Which biaxial strain in the (001) plane gives Fe3Co (P4/mmm) a density of 8.66 g/cm³, to within 0.01 g/cm³? Calculations with PBEsol in VASP are used to find out. Consider only -1.5, -0.75, 0, +0.75 and +1.5 %, since runs at any other setting are not possible here.

Start with +1.5 %. The result is 8.44 g/cm³. The current result is too low. It is known that stretching a crystal usually lowers its density. The search therefore moves to +0.75 %, which gives 8.50 g/cm³. The line through the two most recent results meets the target at roughly −1.25 %. Rounded to an available setting, this is −1.5 %, giving 8.66 g/cm³. This meets the target of 8.66 g/cm³ within the tolerance. The search ends after three runs.